Which of 11 crystals of two elements has a band gap of 1.73 eV, within 0.20 eV? The search answers this by calculating one candidate at a time with mBJ in VASP. The crystal structures had been relaxed with PBE before these calculations. Each candidate appears below with its known mean atomic mass.

```
candidate,mean atomic mass (u)
Al2O3 (R3m),20.39
TiO2 (rutile),26.62
CuCl (wurtzite),49.50
AlP (wurtzite),28.98
NbN (I4_1md),53.46
AlAs (wurtzite),50.95
Si3N4 (I-43d),20.04
CaC2 (I4/mmm),21.37
ZrSe2 (P4_2/nmc),83.06
AlSb (wurtzite),74.37
GaAs (R-3m),72.32
```

Among crystals of two elements, a higher mean atomic mass mostly goes with a smaller band gap. The search uses this to pick candidates. The search starts with AlP. The result is 2.71 eV. This result is too high. A crystal with a higher mean atomic mass is therefore next. This is CuCl, with a mean atomic mass of 49.50 u. It gives 1.71 eV. This is within the tolerance. This crystal is the one sought.